Finding the pressure that gives W2Te3Se (P3m1) a chosen volume per atom

Using GPAW with LDA, runs at several values of the pressure are made until the volume per atom of W2Te3Se (P3m1) is within 0.1 Å³ of 21.5 Å³. Runs are available only at the following settings: 0, 1.5, 3 and 4.5 GPa.

The search starts at 0 GPa, which gives 22.7 Å³.
At this point the value is too high. We know that pressure lowers the volume per atom. Following that, the next choice is 3 GPa, and the result is 21.5 Å³.
That falls within the tolerance, which completes the search in two runs.